This search finds the strain along [0001] under uniaxial stress for which the minimum direct gap of ScInN2 (P-6m2) equals 0.57 eV within 0.01 eV. Calculations: PBE, FLEUR MaX-R8.1. All crystal structures had been relaxed with PBEsol before these calculations. The search is limited to 0, +1.2, +2.4 and +3.6 %. Runs at other settings are not possible.

The first run, at 0 %, gives 0.68 eV. The first run used an end setting and gave a value that was too high. Only settings on one side remain. The next is +1.2 %, which gives 0.65 eV. A straight line through the last two runs reaches the target near +4.4 %. The closest available setting is +3.6 %, which gives 0.57 eV. The value is close enough. The search ends after three runs.